# Setting the strain normal to the plane of Si3N4 (P6_3/m) by varying the biaxial strain in the (0001) plane

We search for the biaxial strain in the (0001) plane that sets the strain normal to the plane of Si3N4 (P6_3/m) to -0.374 % within 0.040 %. Each run uses PBEsol in VASP 6.6.1. Calculations are available only at -1, -0.5, +0.5 and +1 %.

Our first run uses -0.5 % and returns 0.219 %. The current result is too high. It is known that a crystal that is stretched in a plane usually gets thinner across it. This points to +0.5 %, which yields -0.205 %. The last two runs define a straight line. This line meets the target at about +0.90 %. We use +1 %, the nearest available setting, and obtain -0.399 %. This agrees with the target within the tolerance, and the search ends.

The following table records each run in the sequence in which it was carried out.

\begin{tabular}{lr}
\hline
strain (\%) & normal strain (\%) \\
\hline
-0.5 & 0.219 \\
0.5 & -0.205 \\
1 & -0.399 \\
\hline
\end{tabular}